The aim here is to find the strain along [010] under uniaxial stress at which IrRu4 (Cm) has a transverse strain of -0.4 %, give or take 0.1 %, using calculations with PBEsol in VASP 6.6.1. Any answer has to come from a short list, since runs are available at -3, -1.5, +1.5 and +3 % and nowhere in between.

We begin at -1.5 %, which yields 0.4 %. So far the value is too high. Since a crystal that is stretched in one direction usually shrinks across it, the next setting to try is +3 %, which gives -0.7 %. The linear estimate from the two latest runs is about +1.8 %. Running at +1.5 %, the nearest possible setting, gives -0.3 %. That is within the tolerance, so the search stops here.